Selecting a crystal by defect formation energy from tantalum vacancies in crystals that contain nitrogen

Among 12 tantalum vacancies in crystals that contain nitrogen, one with a defect formation energy of 3.4 eV, within 0.2 eV, was sought by calculating candidates in sequence with VASP and PBE. Earlier calculations provide the following values of the outward shift of the neighbours for the candidates.

```
candidate,crystal structure,defect,mean outward shift of neighbours (Å)
TaMoCN,P3m1,"Ta vacancy, cell of 35 atoms",0.08
TaMoN2,P-3m1,"Ta vacancy, cell of 35 atoms",0.02
TaNbN2,Imm2,"Ta vacancy, cell of 31 atoms",0.12
TaMo3N4,P-3m1,"Ta vacancy, cell of 31 atoms",0.02
TaWCN,Pmm2,"Ta vacancy, cell of 31 atoms",0.10
TaW2N3,P-62c,"Ta vacancy, cell of 35 atoms",0.05
ZrTaCN,P3m1,"Ta vacancy, cell of 35 atoms",0.11
Ti3TaN4,P-3m1,"Ta vacancy, cell of 31 atoms",0.05
Ta2Nb2CN3,P3m1,"Ta vacancy (next to 3 C and 3 N), cell of 31 atoms",0.11
Ta2N,P-31m,"Ta vacancy, cell of 26 atoms",0.04
TaMoN,P4/nmm,"Ta vacancy, cell of 23 atoms",0.08
TiTaCN,R3m,"Ta vacancy, cell of 27 atoms",0.05
```

For tantalum vacancies in crystals that contain nitrogen, earlier results indicate that the defect formation energy is mostly higher where the outward shift of the neighbours is larger. I chose the candidates accordingly. I began with the Ta vacancy in TaMoN2, which gave 1.3 eV. The value was too low. The Ta vacancy in TaW2N3 has a larger outward shift of the neighbours (0.05 Å) and gave -0.7 eV. Contrary to the rule, the Ta vacancy in TaW2N3 took the value further from the target, which shows that the outward shift of the neighbours alone does not decide. With the result too low, a larger outward shift of the neighbours was called for, and the Ta vacancy in TaNbN2 (0.12 Å) came next, giving 3.4 eV. The calculation for the Ta vacancy in TaNbN2 gave 3.4 eV, which meets the target of 3.4 eV.